### Picking one of the crystals that contain hafnium by its formation energy

Here is our question. Which of 12 crystals that contain hafnium has a formation energy of -1.07 eV/atom, within 0.10 eV/atom? We calculate the formation energy for one candidate at a time, using SevenNet-0 in SevenNet 0.13.0. For each candidate, the mean nearest-neighbour distance has been calculated before. These values are collected below.

```
candidate,structure,mean nearest-neighbour distance (Å)
HfTiSi2O8,I-4,1.74
HfNbO4,P2_1/c,2.08
BaSrHfPbO6,Pmm2,2.24
BaSrHfTiO6,Pmmm,2.18
ZrHf,WC type,3.17
HfPtS4,P-4m2,2.45
HfTaC2,R-3m,2.27
Hf2Te2SeS,C2/m,2.70
Mg2HfTiO6,P4/mmm,2.12
Hf4TaNb3Re4,P2/m,2.82
HfVN2,P-6m2,2.15
BaHfO2,R3m,2.18
```

For crystals that contain hafnium, a larger mean nearest-neighbour distance mostly goes with a higher formation energy. Earlier results show this. It helps us pick the next candidate.

1. Let us begin with BaSrHfTiO6. Its formation energy is -3.27 eV/atom.
2. This falls short of the target. Next we look for a larger mean nearest-neighbour distance. We take Hf4TaNb3Re4, whose mean nearest-neighbour distance is 2.82 Å. It yields -0.20 eV/atom.
3. A straight line through the last two results puts the target at a mean nearest-neighbour distance of about 2.64 Å. Of the remaining candidates, Hf2Te2SeS comes nearest (2.70 Å), and it gives -1.13 eV/atom.

So this crystal matches the target of -1.07 eV/atom. We can stop the search now.